Which of 12 copper-doped crystals has a substitution energy of 4.72 eV, within 0.20 eV? The substitution energy is calculated for one candidate at a time with SevenNet-0 in SevenNet 0.13.0.

Previous calculations supply the distance to the site's neighbours for all candidates. They are listed below.

| candidate | crystal structure | defect | mean distance to neighbours (Å) |
|---|---|---|---|
| FeSb3 | Im-3 | Cu-doped, cell of 32 atoms | 2.6522 |
| GaCo | CsCl type | Cu-doped, cell of 32 atoms | 2.5191 |
| Pd | fcc | Cu-doped, cell of 27 atoms | 2.7693 |
| PdSe | NiAs type | Cu-doped, cell of 36 atoms | 2.6711 |
| ZrHfO4 | P-4m2 | Cu-doped, cell of 24 atoms | 1.9104 |
| Mg2ZnCdS4 | I-42m | Cu-doped, +1.2% biaxial strain in the (001) plane, cell of 32 atoms | 2.3516 |
| PdPtSi2 | Pmc2_1 | Cu-doped, cell of 32 atoms | 2.6620 |
| CdSnO3 | Pnma | Cu-doped, cell of 40 atoms | 2.6378 |
| CdO | rock salt | Cu-doped, cell of 32 atoms | 2.2433 |
| Ta4Co2N | Fd-3m | Cu-doped, cell of 28 atoms | 2.7413 |
| Nb3Au2 | I4/mmm | Cu-doped, cell of 25 atoms | 2.9965 |
| ZnSiN2 | Pna2_1 | Cu-doped, cell of 32 atoms | 2.0726 |

Among copper-doped crystals, a larger distance to the site's neighbours has in earlier results mostly gone together with a lower substitution energy. The search draws on this tendency.

A first calculation for Cu-doped PdSe gives a substitution energy of 0.43 eV.

The result falls short of the target. We therefore turn to Cu-doped CdO, whose distance to the site's neighbours of 2.2433 Å is smaller. Its value is 1.54 eV.

Since the value is too low, the next candidate should have a smaller distance to the site's neighbours. For Cu-doped ZrHfO4 (1.9104 Å), the result is 10.77 eV.

Through the two latest results we draw a straight line, which meets the target near a distance to the site's neighbours of 2.1286 Å. We take Cu-doped ZnSiN2, with 2.0726 Å, and obtain 1.62 eV.

The search ends without a match. On the results so far and the rule that guided the search, the wanted crystal should have a distance to the site's neighbours between 1.9104 Å and 2.0726 Å. None of the untried candidates lies in that range. The closest result was that of Cu-doped ZnSiN2, at 1.62 eV.